Calculations with PBEsol in VASP 6.6.1 serve to locate the biaxial strain in the (001) plane at which NbPt2Mo (Pm) reaches a density of 15.696 g/cm³, within 0.030 g/cm³. Runs are possible at -2, -1, 0, +1 and +2 % only, so the answer has to be one of these settings.

Starting at +2 %, the calculation gives 15.235 g/cm³. With the value too low, the choice of the next setting follows from the fact that stretching a crystal usually lowers its density. It is 0 %, with a result of 15.553 g/cm³. Linear estimation from the last two runs gives about -0.9 %. At -1 %, the closest setting available, the result is 15.700 g/cm³. With 15.700 g/cm³ at -1 %, the target is met after three runs.